## Finding the pressure at which CoCu2Ag (P4/mmm) reaches a target lattice parameter a

Here the pressure is varied until the lattice parameter a of CoCu2Ag (P4/mmm) comes to 2.652 Å, allowing 0.002 Å either way. Each run is a PBE calculation in GPAW 26.7.0. Runs can be set up at 0, 2.5, 5 and 7.5 GPa, but not at any setting other than these.

The first run, at 0 GPa, gives 2.664 Å. The value so far is too high. Since pressure usually shortens the lattice parameters, the next setting to try is 2.5 GPa, which gives 2.651 Å.

That is within tolerance of the target, so the search stops here. Exactly 2.652 Å would lie at about 2.31 GPa, judging by interpolation between the runs.